We ask at which thickness of a film with (11-20) faces the surface energy of BaSi2 (P6/mmm) reaches 0.528 J/m² within 0.009 J/m², and answer this with PET-OMAD-S calculations in UPET 0.3.1. We compute this quantity only at 4.1, 6.1, 8.1 and 10.2 Å.

The search begins at 8.1 Å, which yields 0.466 J/m².

The value falls short of the target. Since one run does not reveal the direction, we calculate a second point at 6.1 Å and obtain 0.522 J/m². This result lies within the tolerance, and the search ends.